We search 10 crystals that contain lanthanum for an elastic constant C33 of 82 GPa, within 8 GPa. Each candidate is calculated in turn with SevenNet-0 in SevenNet. The following table lists the mean nearest-neighbour distance of the candidates. All values come from earlier calculations.

```
candidate	structure	mean nearest-neighbour distance (Å)
LaAgO2	R-3m	2.1657
La4BiSb	I4mm	3.3250
Li3LaSbP	P3m1	2.7166
La2PtSnO6	R-3	2.1656
LaTiTeO2	P4/mmm	2.3799
LaTaSi2O8	I-4m2	1.7542
LaY4As5	R-3m	2.9406
LaYGa2O6	P4/mmm	2.0947
La2CuS4	I4/mmm	2.5683
LaTaSn2O6	R-3	2.1348
```

Earlier work on crystals that contain lanthanum shows a trend. A larger mean nearest-neighbour distance mostly comes with a lower elastic constant C33. The next candidate is chosen with this in mind.

LaTiTeO2 is calculated first. It gives 195 GPa.

The result is too high. We turn to a larger mean nearest-neighbour distance and choose LaY4As5 (2.9406 Å). It yields 105 GPa.

Too high. The next candidate should have a larger mean nearest-neighbour distance. La4BiSb, at 3.3250 Å, gives 79 GPa.

This is the crystal that was looked for. The search took three runs.